## Target minimum direct gap of Al2O3 (R-3c): search over the biaxial strain in the (0001) plane

The minimum direct gap of Al2O3 (R-3c) is to be brought to 5.97 eV, within 0.03 eV, by choosing the biaxial strain in the (0001) plane. Calculations use PBE in SIESTA 5.4.2. Only the settings -1, -0.5, 0, +0.5 and +1 % are available for calculation.

Starting at 0 %, the result is 5.84 eV. The value lies too low. To find which way to go, the next run is at +0.5 %, and it gives 5.69 eV. From a straight line through the last two results, the target lies at about -0.43 %. The next run is at -0.5 % and gives 5.96 eV. The target is met within the tolerance. The search ends with this run.